Task: find the biaxial strain in the (0001) plane at which the mean nearest-neighbour distance of GaN (wurtzite) reaches 1.958 Å, within 0.001 Å. We answer this with PET-OMAD-S calculations in UPET 0.3.1. Pick the setting from this list: -0.75, 0, +0.75 and +1.5 %. Other values cannot be run.

At +0.75 %, the first run gives 1.956 Å. The current value is too low. Because stretching a crystal usually moves its atoms apart, the next setting is +1.5 %. This run gives 1.958 Å. This is within the tolerance, so the search ends.